Finding the pressure that gives V3Si (Pm-3n) a set change in volume per atom

We calculate the change in volume per atom of V3Si (Pm-3n) with r2SCAN in VASP at several values of the pressure until it equals -4.047 % within 0.200 %. Runs are possible only at 3, 6, 9 and 12 GPa.

At 12 GPa: -5.132 %.
Since the first run, at an end setting, already gave a value that is too low, only one side is left. Next: 9 GPa, giving -3.969 %.
The target of -4.047 % is met within the tolerance, and the search stops here.